The biaxial strain in the (001) plane needed for a chosen band gap in Ba2TiSnO6 (P4/mmm)

For Ba2TiSnO6 (P4/mmm), which biaxial strain in the (001) plane brings the band gap to 3.93 eV, within 0.01 eV? We calculate it with PBEsol0, using VASP. Before these calculations, the structures had been relaxed with r2SCAN. Only 0, +1, +2 and +3 % are possible settings for a run here.

The first run, at 0 %, gives 3.99 eV. The first run used an end of the available range and gave a value above the target. Only settings on one side remain, so +1 % is run next. It gives 3.96 eV. A straight line through the last two runs reaches the target at about +2.0 %. The nearest available setting is +2 %, and it gives 3.94 eV. That is within the tolerance, so the search stops here.